This search looks for the strain along [010] under uniaxial stress that gives GaInN2 (Pmn2_1) a uniaxial stress of -4.2 GPa, within 0.4 GPa. All runs use PBE in VASP. Calculations can be done for -2, -1, +1 and +2 % and for no other settings.

Run 1, at +1 %: 2.1 GPa. The value so far is too high. It is known that more stretching needs more tensile stress. So the next setting is -2 %. It gives -4.1 GPa. The target was -4.2 GPa. This result is within the tolerance. No further runs are needed.